Matching a surface energy within films with (11-20) faces

We search 10 films with (11-20) faces for a surface energy of 2.69 J/m² within 0.10 J/m², running r2SCAN in the unnamed code for one candidate after another.

For each candidate, the mean nearest-neighbour distance is already known from previous calculations:

```
candidate           crystal structure    film  mean nearest-neighbour distance (Å)
AlInSbAs(11-20)                  P3m1   8.6 Å                               2.5371
AlP(11-20)                   wurtzite  17.4 Å                               2.3465
TaN(11-20)                    WC type   5.9 Å                               2.1067
CdGeAsP(11-20)                    R3m   8.1 Å                               2.4046
Mg4Se3S(11-20)                  P-6m2   8.9 Å                               2.5175
YNbBe2Si2(11-20)                P-3m1   7.5 Å                               2.3663
ScInSe2(11-20)                    R3m   7.6 Å                               2.6374
Al4GaAsP4(11-20)                  R3m   3.9 Å                               2.2958
Ti2CoNi2Si4(11-20)               P3m1   5.8 Å                               2.2896
Hg2SeS(11-20)                    P3m1   8.5 Å                               2.5113
```

For films with (11-20) faces, earlier results link a larger mean nearest-neighbour distance to a lower surface energy in most cases. This trend guides which candidate is tried next.

The search begins with Al4GaAsP4(11-20), whose surface energy is 0.76 J/m². The value falls short. TaN(11-20), with a smaller mean nearest-neighbour distance of 2.1067 Å, is tried next and gives 3.39 J/m². Above the target, so the search turns to a larger mean nearest-neighbour distance. Ti2CoNi2Si4(11-20), at 2.2896 Å, yields 2.16 J/m². The search ends here without a match. The results so far and the search rule put the wanted crystal at a mean nearest-neighbour distance between 2.1067 Å and 2.2896 Å, but none of the untried candidates falls in that range. The closest result was that of Ti2CoNi2Si4(11-20), at 2.16 J/m².